**Searching films with (11-20) faces for a chosen ionisation energy**

The goal is an ionisation energy of 3.18 eV, with a tolerance of 0.10 eV, among 14 films with (11-20) faces. We work through them one by one with LDA calculations in SIESTA. The structures weren't relaxed again. They had been relaxed with PBEsol before. From earlier calculations, we already know the band gap of each candidate:

```
candidate         crystal structure             film  band gap (eV)
Al2TeC(11-20)                   R3m           10.8 Å            0.5
Si3Sn(11-20)                   P3m1  6.0 Å, H-capped            2.0
AlInTeC(11-20)                  R3m            3.9 Å            1.3
Zn5Se2S3(11-20)                 R3m            3.9 Å            3.3
LiNbO3(11-20)                   R3c           10.3 Å            3.0
PdPtTe2(11-20)                  R3m            4.0 Å            0.3
Al2SbAs(11-20)                  R3m            4.2 Å            1.7
BaSrZnAs2(11-20)               P3m1            6.6 Å            1.0
LiGaS2(11-20)                  P3m1           15.2 Å            1.3
Zn4CdTe5(11-20)                 R3m            6.5 Å            1.8
Si2Ge3Sn(11-20)                P3m1  8.1 Å, H-capped            1.2
ZnCdO2(11-20)                  P3m1            6.8 Å            1.0
GaBP2(11-20)                   P3m1            3.5 Å            1.2
NaLi5P2(11-20)                 P3m1            6.5 Å            0.9
```

So for films with (11-20) faces, the earlier results suggest a rule: when the band gap is larger, the ionisation energy is mostly higher too. We use that to pick candidates. For the first run we take Zn5Se2S3(11-20) and get 6.14 eV. We're over the target, so the next candidate should have a smaller band gap. NaLi5P2(11-20) has 0.9 eV, and it comes out at 3.21 eV. This result falls within the tolerance, which makes this crystal the one being looked for.